Tuning the mean nearest-neighbour distance of SiSn (wurtzite) by biaxial strain in the (0001) plane

The task in this entry is to find the biaxial strain in the (0001) plane at which the mean nearest-neighbour distance of SiSn (wurtzite) comes to 2.619 Å, with a tolerance of 0.001 Å. I use GFN1-xTB in tblite. Only the settings -0.5, 0, +0.5 and +1 % are open to calculation.

Beginning with +1 %, I get 2.626 Å. So far the result is too high. It is known that stretching a crystal usually moves its atoms apart. This points me to 0 %, and that run gives 2.612 Å. A linear estimate from the last two runs puts the target near +0.50 %. I run at +0.5 %, the closest available setting, and get 2.619 Å. This is within the tolerance, so I stop here.